This brief records a search among 9 crystals of four elements for a density of 6.301 g/cm³ (tolerance 0.100 g/cm³). Each candidate is calculated in turn with VASP 6.6.1 at the LDA level.

The mean atomic mass of each candidate is already known and is listed below.

| candidate | structure | mean atomic mass (u) |
|---|---|---|
| La2AlBiO6 | C2/m | 61.0 |
| TiNbPb2Se6 | P-3m1 | 102.9 |
| ZnCdSb3I | Cc | 111.7 |
| Sc2AlInO6 | R3 | 32.8 |
| MgCd4Te2S3 | I4mm | 82.5 |
| V2ZnCdO7 | C2 | 35.6 |
| Na4TaNb3O12 | Im-3m | 37.2 |
| In4Sb2AsP | Ama2 | 101.1 |
| LiBe2SiGe | P4/nmm | 25.1 |

Among crystals of four elements, a higher mean atomic mass has in earlier results mostly gone together with a higher density. The search makes use of this tendency.

The first candidate is MgCd4Te2S3, with a density of 6.176 g/cm³.

Since the value falls short of the target, the next candidate has a higher mean atomic mass. This is In4Sb2AsP (101.1 u), which yields 5.648 g/cm³.

In4Sb2AsP does not follow the expected trend: its result lies further from the target. This shows that mean atomic mass is not all that counts. The search continues. Being too low, the last result points to a higher mean atomic mass. ZnCdSb3I, with 111.7 u, is calculated next and gives 6.284 g/cm³.

Since the value is sufficiently close to the target of 6.301 g/cm³, this is the crystal that was being looked for. The search required three runs.